For Ba2TaBiO6 (C2/m), the strain along [010] under uniaxial stress is to be found at which the density equals 8.094 g/cm³ within 0.008 g/cm³. Runs are made with r2SCAN in VASP 6.6.1. Only the settings -4.5, -3, -1.5 and 0 % can be used for runs.

A first calculation is made at 0 %, with the result 7.992 g/cm³. Because stretching a crystal usually lowers its density, a value that is too low indicates on which side the search should continue. Accordingly, -3 % is tried next, and 8.097 g/cm³ is obtained. With this result inside the tolerance, the search is complete after two runs. From interpolation between the runs, about -2.91 % is estimated for exactly 8.094 g/cm³.